Candidates among crystals that contain nitrogen with a prescribed electronic permittivity

Among 12 crystals that contain nitrogen, one with an electronic permittivity of 6.53, within 0.10, was searched for by calculating candidates one by one with r2SCAN in the unnamed code. Each structure had been relaxed with PBEsol before the present calculations. Earlier calculations provide the minimum direct gap for every candidate, as given below.

```
candidate   structure  minimum direct gap (eV)
Ca2NCl           R-3m                    2.669
ZrSi2N4           R3m                    2.625
HfSi2N4           R3m                    2.771
YAlGaN3          P3m1                    2.249
MgSiN2         Pna2_1                    5.140
Y2ScInN4         C2/m                    1.814
GaAlN2           P3m1                    3.214
MgScGaSnN4         Pm                    1.684
ScGa2InN4        P3m1                    1.514
Ga6PN5           P31m                    1.771
GaAlN2         Pmc2_1                    3.544
MgGeN2           R-3m                    3.469
```

Guided by earlier results for crystals that contain nitrogen, candidates were chosen on the basis that a larger minimum direct gap mostly goes with a lower electronic permittivity among them.

Starting with Y2ScInN4, we obtain an electronic permittivity of 8.18. With the value above the target, we turned to GaAlN2 (P3m1), whose minimum direct gap is larger at 3.214 eV, giving 4.77. From the last two results, a straight line meets the target at a minimum direct gap of roughly 2.491 eV. Among those left, ZrSi2N4 is nearest with 2.625 eV, and its result is 7.08. Following the linear estimate of about 2.765 eV for the minimum direct gap, the next candidate was HfSi2N4 (2.771 eV), which yields 6.58. Since its value matches the target of 6.53 within the tolerance, this crystal is the one that was looked for.